The aim is to identify, among 10 crystals of the CsCl type that contain thallium, a crystal whose lattice parameter a is 3.6371 Å within 0.0200 Å. Candidates are calculated sequentially with r2SCAN, using VASP.

Known values of the mean atomic mass are available for all candidates and are given in the following table.

| candidate | mean atomic mass (u) |
|---|---|
| TlBi | 207 |
| MgTl | 114 |
| TlF | 112 |
| TlCl | 120 |
| YTl | 147 |
| LiTl | 106 |
| TlBr | 142 |
| SrTl | 146 |
| TlI | 166 |
| CaTl | 122 |

The selection relies on a trend seen in earlier results for crystals of the CsCl type that contain thallium: a higher mean atomic mass mostly accompanies a larger lattice parameter a.

The search begins with CaTl, which gives 3.8569 Å.

With the value too high, the next choice is LiTl, whose mean atomic mass of 106 u is lower. The calculation gives 3.4491 Å.

With the value too low, the next choice is TlCl, whose mean atomic mass of 120 u is higher. The calculation gives 3.8350 Å.

The result is too high. The next candidate therefore has a lower mean atomic mass: TlF, at 112 u, which gives 3.3552 Å.

The last two results, taken on a straight line, reach the target at a mean atomic mass of approximately 117 u. The candidate closest to this value is MgTl (114 u), for which the result is 3.6323 Å.

The result agrees with the target of 3.6371 Å within the tolerance, and this crystal is therefore the one that was sought.